**Finding the biaxial strain in the (10-10) plane that gives TiVO3 (R3c) a target in-plane stress**

Target: an in-plane stress of -6.198 GPa for TiVO3 (R3c), within 0.600 GPa. Setting varied: biaxial strain in the (10-10) plane. Each run is calculated with PBE in VASP. Only the settings -2, -1, +1 and +2 % are supported for runs.

At +2 %, the first run yields 6.111 GPa. -1 % is chosen next because the value is too high and more stretching needs more tensile stress. The calculation returns -3.075 GPa. A straight line through the last two runs reaches the target at about -2.0 %. The nearest available setting is -2 %, which gives -6.180 GPa. That lies within the tolerance, which ends the search.